At which strain along [0001] under uniaxial stress does ScAl2BiO6 (R3) reach a density of 6.183 g/cm³, within 0.007 g/cm³? We determine this by PBE calculations with VASP. The runs can only be carried out at the following settings: -1.6, -0.8, 0, +0.8 and +1.6 %.

Run 1 is made at 0 %. Result: 6.251 g/cm³.

Known from physics: stretching a crystal usually lowers its density. With the current value too high, the search moves to +0.8 % and obtains 6.216 g/cm³.

From a linear estimate through the two most recent runs, the target should lie at about +1.55 %. The next run is at +1.6 %, the nearest available setting, and gives 6.181 g/cm³.

The target is reached within the tolerance after three runs, and the search is complete.